Search over pressure for a given volume per atom in Mn3CdTe4 (P-3m1)

The aim is to find the pressure at which the volume per atom of Mn3CdTe4 (P-3m1) comes to 24.20 Å³, within 0.10 Å³, using PBE calculations in GPAW. Calculations can be carried out only at the following settings: 0, 1.5, 3, 4.5 and 6 GPa.

A first run at 3 GPa yields 23.57 Å³. So far the result is too low, and pressure lowers the volume per atom. This points to 0 GPa as the next setting, which yields 24.93 Å³. A straight line through the last two runs reaches the target at about 1.6 GPa. The nearest available setting is 1.5 GPa, which gives 24.22 Å³. That result lies within the tolerance, so the search stops here after three runs.